Finding the biaxial strain in the (0001) plane that gives InAgAsCl (P3m1) a desired density

We want to find the biaxial strain in the (0001) plane at which InAgAsCl (P3m1) has a density of 4.87 g/cm³, to within 0.01 g/cm³, using r2SCAN calculations in VASP 6.6.1. Calculations are available only at the following settings: -2, -1, 0, +1 and +2 %.

The first run, at 0 %, gives 4.93 g/cm³. With the result too high, we can rely on a simple physical fact: stretching a crystal usually lowers its density. The setting that this suggests next is +2 %, and it gives 4.82 g/cm³.

A linear estimate from the last two points puts the target near +1.1 %, so we run at +1 %, the closest setting, and obtain 4.87 g/cm³. This is within the tolerance, so the search ends here after three runs.